Dependence of the strain normal to the plane of AlGaPN (Cm) on biaxial strain in the (001) plane

This section determines the biaxial strain in the (001) plane at which the strain normal to the plane of AlGaPN (Cm) equals 0.61 % to within 0.10 %, using r2SCAN calculations in VASP. The set of settings at which runs are possible is limited to -1.6, -0.8, +0.8 and +1.6 %.

A first calculation at +0.8 % gives −0.67 %. The current value is too low. It is known that a crystal that is stretched in a plane usually gets thinner across it. The search therefore moves to −0.8 %, which yields 0.66 %. This value meets the target of 0.61 % within the tolerance, and no further run is needed. Interpolation between the runs places the setting for exactly 0.61 % at about −0.740 %.